Question: at which biaxial strain in the (110) plane does ScSb (rock salt) reach a volume per atom of 25.40 Å³, to within 0.03 Å³? The answer comes from PBE calculations run in GPAW. We only have calculations at -1, -0.5, 0, +0.5 and +1 %, so those are the settings to choose from.

At +1 %, the first result is 25.70 Å³. So far the result is too high. We know that stretching a crystal usually gives it more volume, so the search moves to 0 %. That run gives 25.39 Å³. This lands within the tolerance around the target of 25.40 Å³, so no further runs are needed. An interpolation between the runs puts the exact value of 25.40 Å³ at about +0.032 %.